Finding the biaxial strain in the (110) plane at which SrNbO3 (cubic perovskite) reaches a given density

At which biaxial strain in the (110) plane does SrNbO3 (cubic perovskite) have a density of 5.57 g/cm³, within 0.01 g/cm³? The calculations below, done with SevenNet-l3i5 in SevenNet 0.13.0, answer this. We can only run the calculations at -2.25, -1.5, -0.75 and 0 %.

Starting at 0 % gives 5.54 g/cm³. The value so far is too low. Since stretching a crystal usually lowers its density, the next run was -1.5 %, which gave 5.63 g/cm³.

A linear estimate through the last two runs gives about -0.50 %. -0.75 % is the nearest setting there, with 5.59 g/cm³. Between the neighbouring settings -0.75 % and 0 %, the result crosses 5.57 g/cm³, but neither one is within the tolerance. So no available setting meets the target. The closest result is 5.59 g/cm³, from -0.75 %. Linear interpolation puts 5.57 g/cm³ at about -0.45 %.